# Searching crystals that contain fluorine for a chosen minimum direct gap

We search among 12 crystals that contain fluorine for one with a minimum direct gap of 5.074 eV. A difference of 0.100 eV is allowed. Each candidate is calculated in turn with rVV10 in VASP. Before these calculations, all structures had been relaxed with PBEsol.

We start from the mean atomic mass, which is known for all candidates:

| candidate | structure | mean atomic mass (u) |
|---|---|---|
| Rb2CdPbF6 | P4/mmm | 60.5 |
| LiAsF6 | R-3 | 24.5 |
| K2MgCl2F2 | I4/mmm | 30.2 |
| K2HgCl2F2 | I4/mmm | 55.4 |
| KAsF6 | R-3 | 28.5 |
| CsAsF6 | R-3m | 40.2 |
| NaAsF6 | R-3 | 26.5 |
| In2Pb3O5F2 | I4/mmm | 80.8 |
| K2ZnCl2F2 | I4/mmm | 36.1 |
| MgF2 | rutile | 20.8 |
| K2CdCl2F2 | I4/mmm | 42.8 |
| Tl2Pb3O5F2 | I4/mmm | 95.7 |

We choose the next candidate with a rule from earlier results. For crystals that contain fluorine, the minimum direct gap is mostly smaller when the mean atomic mass is higher. First we calculate K2CdCl2F2. Its minimum direct gap is 4.314 eV. Too low. We need a lower mean atomic mass, so we take K2MgCl2F2 (30.2 u). It gives 4.882 eV. The straight line through the last two results reaches the target at a mean atomic mass of about 25.9 u, and NaAsF6 (26.5 u) is closest among those left. It gives 4.989 eV. It is within the tolerance, so the search ends with this crystal.